# Screening crystals of the NiAs type for a target mean nearest-neighbour distance

Here we search for a mean nearest-neighbour distance of 2.6366 Å, within 0.0200 Å, among 10 crystals of the NiAs type. Candidates are calculated one at a time with PW91 in Quantum ESPRESSO 7.5. Before starting, here is the mean atomic mass of every candidate:

```
candidate  mean atomic mass (u)
NbCu                         78
CuSn                         91
BAs                          43
AlCu                         45
NbS                          62
NbP                          62
NbN                          53
CuBi                        136
NbC                          52
SiC                          20
```

For crystals of the NiAs type, a higher mean atomic mass mostly goes with a larger mean nearest-neighbour distance, according to earlier results. This helps us decide which candidate to try. First we calculate NbN and obtain 2.2147 Å. That is too low, so the next candidate should have a higher mean atomic mass: CuSn, with 91 u. It gives 2.6343 Å. We are within the tolerance now, so the search stops here with this crystal after two runs.